Looking through crystals of space group C2/m that contain nitrogen for a given formation energy

The question is which of 10 crystals of space group C2/m that contain nitrogen has a formation energy of -1.35 eV/atom, within 0.06 eV/atom. We calculate the formation energy with PET-OMat-S in UPET 0.3.1, one candidate at a time.

The table below lists the mean nearest-neighbour distance for every candidate, taken from earlier calculations.

| candidate | mean nearest-neighbour distance (Å) |
|---|---|
| Ni3RuN | 1.9056 |
| Sc5In2N7 | 2.2418 |
| YAl2GaN4 | 2.0656 |
| Sc4InN5 | 2.2358 |
| CdHg2C3N6 | 1.5413 |
| Sc3AlInN5 | 2.1757 |
| ScAl2Ga2N5 | 2.0588 |
| HfNb3N4 | 2.2247 |
| ZrHfV4N6 | 2.0670 |
| YAl5N6 | 2.0050 |

For crystals of space group C2/m that contain nitrogen, the mean nearest-neighbour distance and the formation energy have mostly moved in opposite directions in earlier results: a larger mean nearest-neighbour distance, a lower formation energy. That tells us where to look next.

The first candidate is YAl2GaN4, which gives -0.95 eV/atom. The value is above the target, so we move to Sc3AlInN5, with its larger mean nearest-neighbour distance of 2.1757 Å. It gives -1.31 eV/atom. That is within the tolerance, so this crystal is the one we were looking for, found after two runs.